At which pressure does the density of In4SbAsP2 (P-4m2) come to 5.2 g/cm³, within 0.1 g/cm³? The search answers this with PBE+D4 calculations in CP2K. Calculations are available only at 0, 2, 4, 6 and 8 GPa.

Run 1 is at 4 GPa and gives 5.5 g/cm³.

A result that is too high calls for a change of setting. The change is chosen because pressure raises the density. 0 GPa is taken next. It yields 5.2 g/cm³.

This value is close enough to the target. The search is complete.